### Search for a target band gap among crystals that contain sodium

This search aims to identify, among 11 crystals that contain sodium, one whose band gap equals 2.0 eV within 0.1 eV. The band gap of each candidate is computed individually with PBEsol in the unnamed plane-wave code.

The mean nearest-neighbour distance of each candidate is known from earlier calculations and is listed below.

```
candidate             mean nearest-neighbour distance (Å)
NaLuRhSb (P-43m)                                   2.8373
Na2MoO4 (spinel)                                   1.9498
NaAgCl2 (Pmmm)                                     2.7355
NaLi3AgBr2Cl3 (Imm2)                               2.6314
NaCrO2 (R-3m)                                      2.0915
NaFe4Sb12 (Im-3)                                   2.5730
NaInW2O8 (P2)                                      1.8980
Na2ZnHgAs2 (P-4m2)                                 2.8094
BaNaBi (P-62m)                                     3.3858
Na3LiH4 (Pm-3m)                                    2.3192
KNa2AuO2 (I4mm)                                    2.1925
```

In earlier results for crystals that contain sodium, the mean nearest-neighbour distances and band gaps mostly move in opposite directions: a larger mean nearest-neighbour distance goes with a smaller band gap. The search draws on this. The first calculation concerns NaInW2O8. Its band gap comes out at 3.0 eV. To bring the result down, a candidate with a larger mean nearest-neighbour distance is needed. The next calculation is for KNa2AuO2, with a mean nearest-neighbour distance of 2.1925 Å, and gives 2.0 eV. This crystal is therefore the one sought, and the search ends here.